## Which biaxial strain in the (0001) plane gives ZnCdTe2 (R3m) the mean nearest-neighbour distance we want

This search looks for the biaxial strain in the (0001) plane that gives ZnCdTe2 (R3m) a mean nearest-neighbour distance of 2.634 Å, within 0.002 Å. All runs use PBEsol in GPAW 26.7.0. The available settings are -4.5, -3, -1.5 and 0 %, and no others can be run.

We start at 0 % and get 2.670 Å. So far the result is too high. The physics helps here: stretching a crystal usually moves its atoms apart. Following that, we go to -1.5 %, which gives 2.658 Å. From a straight line through the last two points, the target should be at roughly -4.5 %. At -4.5 %, the nearest setting, we get 2.635 Å. The target of 2.634 Å is met within the tolerance, and the search ends here.